Finding the biaxial strain in the (001) plane that gives SiGe (zinc blende) a target minimum direct gap

Goal: a minimum direct gap of 2.071 eV (tolerance 0.030 eV) for SiGe (zinc blende), by adjusting the biaxial strain in the (001) plane. Method: GLLB-SC in GPAW. Structural relaxation was done separately, with PBEsol, before these runs. In this setup, runs are possible only at -1.6, -0.8, 0, +0.8 and +1.6 %.

Starting point: 0 %, result 2.308 eV.

The value is above the target. To find the direction, I tried +1.6 %, which gave 1.837 eV.

The linear estimate from the two latest runs is +0.81 %. Taking the nearest setting, +0.8 %, I obtained 2.070 eV.

The result lies within the tolerance of the target, so no further runs are needed.